The question addressed here is at which biaxial strain in the (0001) plane the strain normal to the plane of Li8VO6 (R-3) reaches 0.93 %, within 0.20 %, and it is answered by SevenNet-0 calculations in SevenNet. Calculations are available only at -2, -1, +1 and +2 %, so the answer can be given only in terms of these settings.

The search begins at -2 %, where the calculation yields 1.60 %. It is established that a crystal that is stretched in a plane usually gets thinner across it. As the value found up to this point is too high, the search continued at +1 %, where the calculation gave -0.76 %.

Drawing a straight line through the two most recent runs places the target at roughly -1.1 %, so the next run is made at the nearest available setting, -1 %, and gives 0.79 %. No further calculation is required, as this result already lies within the tolerance.